## On the biaxial strain in the (001) plane required for a target maximum zone-centre phonon frequency without LO shift in WO3 (P4/nmm)

At which biaxial strain in the (001) plane the maximum zone-centre phonon frequency without LO shift of WO3 (P4/nmm) reaches 1071.5 cm⁻¹, within 5.0 cm⁻¹, is determined below by a series of PBE calculations in CP2K. The available runs are restricted to the settings -3, -2, -1 and 0 %.

Starting at 0 %, the calculation returns 1026.7 cm⁻¹.

Because the initial run was made at the extreme setting and its value was too low, the search could continue in one direction only. At -2 % the value is 1087.4 cm⁻¹.

The target is bracketed by the runs at -2 % and 0 %. The next run, at -1 %, gives 1060.1 cm⁻¹.

No available setting reproduces the target of 1071.5 cm⁻¹ within the tolerance. It lies between the results for the neighbouring settings -2 % and -1 %, of which -1 % is closer, with 1060.1 cm⁻¹. Linear interpolation between the two gives about -1.4 %.